I search 15 crystals of three elements for a band gap of 2.52 eV, within 0.20 eV, calculating each candidate in turn with HSE06 in VASP. Before these calculations, I relaxed the crystal structures with PBE.

Below, each candidate is listed with its mean atomic mass, which I already have.

```
candidate,mean atomic mass (u)
CuBiTe2 (P3m1),131.9
Al3Sb2As (P3m1),66.6
Zn2TeSe (Pmn2_1),84.3
ZrTi3O8 (Pm),30.2
Mg6TeSe5 (P3m1),55.7
Na3SbO4 (P2/c),31.8
ScIn5N6 (Cm),58.6
Si3SnO8 (Pmm2),27.6
VAlO4 (P6_3mc),23.7
MgZn2O3 (P6_3mc),33.8
CaCoO2 (P4/mmm),32.8
Al3InN4 (Cmmm),31.5
YCoO3 (Pnma),39.2
BiVO4 (Pbcn),54.0
Zr3TiS8 (Amm2),48.2
```

Earlier results for crystals of three elements show that those with a higher mean atomic mass mostly have a smaller value of band gap. I use this to choose the next candidate. The first candidate is ZrTi3O8, with a band gap of 4.35 eV. Above the target. A crystal with a higher mean atomic mass comes next, Mg6TeSe5 with 55.7 u, giving 2.42 eV. That matches the target of 2.52 eV within the tolerance, and I stop after two runs.